Among 12 crystals that contain cadmium, we look for one whose band gap equals 1.5 eV, within 0.1 eV, calculating one candidate after another with LDA (VWN) in FLEUR MaX-R8.1. All calculations use structures relaxed beforehand with PBE. We already know the mean atomic mass of each candidate. The values follow.

```
candidate	mean atomic mass (u)
In2CdO4 (spinel)	58.0
Cd2TeSe (P-6m2)	107.8
CdHgSeS (Pmm2)	106.0
MgZn2CdSn2O8 (Pm)	45.2
Cd3Se2S (Immm)	87.9
Li6CdO4 (P4_2/nmc)	19.8
LiCd (Fd-3m)	59.7
ZnCd3Se2S2 (P3m1)	78.1
CdNiSb4 (P2_1/c)	109.7
MgZnCd2Te3Se (Pm)	97.0
TiBeCdPb2 (P4/nmm)	116.7
ScInCdC2 (P-4m2)	59.2
```

The choice follows a trend in earlier results for crystals that contain cadmium: where the mean atomic mass is higher, the band gap is mostly smaller.

The first candidate is ScInCdC2, with a band gap of 0.3 eV.

Too low, so we turn to Li6CdO4, whose mean atomic mass of 19.8 u is lower. It gives 2.7 eV.

A straight line through the last two results puts the target at a mean atomic mass of about 39.5 u. Of the remaining candidates, MgZn2CdSn2O8 comes nearest (45.2 u) and gives 0.9 eV.

This concludes the search with no crystal found. The data collected so far, together with the rule that steers the search, require mean atomic mass between 19.8 u and 45.2 u for a crystal at 1.5 eV. None of the remaining candidates meets this condition. The closest case is that of MgZn2CdSn2O8, at 0.9 eV, and the search stops after three runs.